Which of the crystals of space group P3m1 reaches the wanted minimum direct gap

This workflow searches 13 crystals of space group P3m1 for one whose minimum direct gap equals 0.9 eV to within 0.1 eV, calculating candidates one after another with HSE06 in VASP. A prior relaxation with r2SCAN provided the crystal structures on which these calculations are based. The mean atomic mass of every candidate is already known and is listed in the table below.

| candidate | mean atomic mass (u) |
|---|---|
| MgZn3Se4 | 67.04 |
| MgSnPbTe3 | 122.17 |
| Ga4In2Sb3As3 | 91.55 |
| MgCdHgSe3 | 95.70 |
| La2YSc3O9 | 43.04 |
| Ga2InAsP2 | 65.19 |
| Ga5InAs6 | 76.08 |
| SiGe3 | 61.49 |
| Al6As5P | 47.29 |
| AlGa2P3 | 43.23 |
| ScAl3N4 | 22.74 |
| Mg2ZnCdS4 | 44.33 |
| AlGaIn4As6 | 83.79 |

In earlier results for crystals of space group P3m1, crystals whose mean atomic mass is higher mostly have a minimum direct gap that is smaller, which serves as a guide for the selection.

The search starts with MgCdHgSe3, and the calculation gives 1.2 eV.

With the last result too high, MgSnPbTe3 is chosen next for its higher mean atomic mass of 122.17 u. Its calculation gives 0.9 eV.

With this value the crystal meets the requirement, and no further candidates need to be calculated.